For CrW2MoN4 (Cm), the question was which biaxial strain in the (100) plane would bring the strain normal to the plane to -1.0 %, within 0.1 %. Runs with PET-OMat-S in UPET 0.3.1 were made to settle it. Calculations were limited to the settings -1.5, -0.75, +0.75 and +1.5 %.

The search started with a run at -1.5 %, which gave 0.8 %. Given a value that was too high, and given that a crystal that is stretched in a plane usually gets thinner across it, the search moved to +0.75 %. The calculation returned -0.5 %. From the last two runs, a linear estimate put the target at about +1.62 %. The nearest setting we could use was +1.5 %. It gave -1.0 %. The result was close enough to -1.0 %, within the tolerance, and the search stopped here.

The table below lists every run described above, in the order in which it was carried out.

| strain (%) | normal strain (%) |
|---|---|
| -1.5 | 0.8 |
| 0.75 | -0.5 |
| 1.5 | -1.0 |